The question is at which biaxial strain in the (010) plane the density of WGeO4 (Pnna) reaches 6.442 g/cm³, within 0.010 g/cm³. We answer it with PBE calculations in CP2K 2026.2. The available runs are at -1, -0.5, 0, +0.5 and +1 % only.

At −1 % the result is 6.644 g/cm³.
We are too high at the moment. We know that stretching a crystal usually lowers its density. That points to −0.5 %, which gives 6.593 g/cm³.
Fit a straight line to the last two results and the target lands at roughly +0.98 %. At +1 %, the nearest setting, we get 6.447 g/cm³.
That is inside the tolerance. No further runs are needed.

Laid out in one table, in the order they were done, the runs look like this:

```
strain (%)  density (g/cm³)
−1                    6.644
−0.5                  6.593
1                     6.447
```